## Finding a crystal with a chosen in-plane Young's modulus among sheets that contain tin

Among 15 sheets that contain tin, we search for one with an in-plane Young's modulus of 114.22 N/m within 4.00 N/m, calculating each candidate separately with PET-OMat-S in UPET. The table below lists the mean nearest-neighbour distance of every candidate, taken from earlier calculations.

```
candidate  mean nearest-neighbour distance (Å)
SnPbCl4                                 2.9019
WSn3SeS7                                2.5124
Ge3SnC4                                 1.8950
GeSn3C4                                 1.9669
SnBiSbSe4                               2.9117
PtSnSe4                                 2.5712
TiSn3SeS7                               2.5225
CuSnO2                                  2.0251
SnBiSbTe4                               3.1000
GeSnC2                                  1.9180
SnBi2Te4                                3.1188
SnPbAs2                                 2.6894
Sn2SeS                                  2.6627
SiSnCS                                  2.0157
SnPbBr4                                 3.0419
```

For sheets that contain tin, earlier results show that a larger mean nearest-neighbour distance mostly goes with a lower in-plane Young's modulus, and the choice of candidates followed this trend. We start with SnBi2Te4, which gives an in-plane Young's modulus of 58.53 N/m. Too low, so a crystal with a smaller mean nearest-neighbour distance is tried: WSn3SeS7, at 2.5124 Å, which gives 60.56 N/m. The result is below the target, so we choose a crystal with a smaller mean nearest-neighbour distance, namely GeSnC2 (1.9180 Å). It gives 114.73 N/m. This crystal meets the target within the tolerance, which ended the search after three runs.